Searching crystals that contain tantalum for a given Young's modulus

Which of these 14 crystals that contain tantalum reaches a Young's modulus of 195 GPa, within 10 GPa? We find out by running PET-OMat-S in UPET 0.3.1 on one candidate after another.

From earlier calculations we already know the formation energy of each candidate:

| candidate | structure | formation energy (eV/atom) |
|---|---|---|
| TaCrMo2P4 | Pmm2 | -0.654 |
| TaWMo2P4 | Amm2 | -0.657 |
| TiTaNb2Ni8 | R3m | -0.238 |
| TaNbIrRu5 | Pmm2 | -0.241 |
| Ta5W3 | Cmm2 | -0.034 |
| TaV2C3 | P-62c | -0.209 |
| TaNb5CN2 | Cm | -0.756 |
| Ta2W2CN3 | Imm2 | -0.667 |
| Ta3Ge | Pm-3n | -0.163 |
| Ta3VCrC5 | R3m | -0.410 |
| Ta2Co3Ru3 | Pmmm | -0.197 |
| TaSiC2 | Pm | 0.062 |
| Ti2TaNbRu4 | P4/mmm | -0.494 |
| TaMoSi3Ge | Amm2 | -0.338 |

For crystals that contain tantalum, earlier results suggest a simple rule: a higher formation energy mostly means a lower Young's modulus. We follow it here.

We begin with TaNb5CN2, which gives 262 GPa.

That is too high, so next we take a crystal with a higher formation energy: TaCrMo2P4, whose formation energy is -0.654 eV/atom. It gives 303 GPa.

TaCrMo2P4 does not follow the rule of thumb, as its result lies further from the target. So the formation energy alone does not settle it, and we continue. Since the result is above the target, we pick Ta3VCrC5, with a higher formation energy of -0.410 eV/atom. Result: 422 GPa.

Contrary to the tendency, the result for Ta3VCrC5 moves away from the target. Other factors besides the formation energy matter, and we go on. Since the result is above the target, we pick TaSiC2, with a higher formation energy of 0.062 eV/atom. Result: 193 GPa.

This is the crystal we were looking for, found after four runs.